**How the Fermi velocity of FeCoNiPt (Pmmm) responds to biaxial strain in the (001) plane**

This search looks for the biaxial strain in the (001) plane that brings the Fermi velocity of FeCoNiPt (Pmmm) to 3.498 ×10⁵ m/s. A deviation of up to 0.010 ×10⁵ m/s is accepted. All runs use PW91 in FLEUR MaX-R8.1. The geometries used here come from an earlier relaxation with PBE. Calculations could be carried out at -1.6, -0.8, 0, +0.8 and +1.6 % and at no other settings.

The first run, at +1.6 %, gives 3.304 ×10⁵ m/s. Since the first setting lies at one end of the range, a result that is too low leaves only one side open. The search moves to 0 %. This run gives 3.436 ×10⁵ m/s.

A linear estimate from the last two points puts the target near -0.75 %. We run at -0.8 %, the closest setting available. The result is 3.503 ×10⁵ m/s. The result falls within the tolerance. In total, the search took three runs.